# Looking for the right maximum zone-centre phonon frequency without LO shift among crystals that contain manganese

The search is for one of 14 crystals that contain manganese with a maximum zone-centre phonon frequency without LO shift of 238 cm⁻¹, give or take 8 cm⁻¹. Each candidate is calculated in turn with SevenNet-0 in SevenNet 0.13.0. Each candidate's mean atomic mass is known in advance, as the table shows:

| candidate | structure | mean atomic mass (u) |
|---|---|---|
| MnFe3Co2 | P-3m1 | 56.72 |
| VMnSb2 | P-3m1 | 87.35 |
| MnFeCoPt | Pmmm | 91.20 |
| MnAl4Pt | I4/mmm | 59.66 |
| Mn5In6Co | Immm | 85.21 |
| Mn5Pd3Pt2 | P2/m | 98.41 |
| EuScMn4P4 | P2/m | 54.06 |
| MgMnSe2 | Fd-3m | 59.30 |
| MnFe2Ni3B6 | Amm2 | 33.96 |
| Mn2ZnNi | P4/mmm | 58.49 |
| HfVMnOs | F-43m | 118.65 |
| MnCoAs4 | P2/m | 68.93 |
| MnZnS2 | R3m | 46.11 |
| Mn3CdTe4 | P-3m1 | 98.45 |

Earlier results for crystals that contain manganese offer a useful guide: those with a higher mean atomic mass mostly have a lower maximum zone-centre phonon frequency without LO shift. We start with Mn3CdTe4, which comes out at 135 cm⁻¹. That falls short of the target, which points to a lower mean atomic mass. The choice is Mn5In6Co, with a mean atomic mass of 85.21 u, and it comes out at 234 cm⁻¹. This is the crystal we were looking for.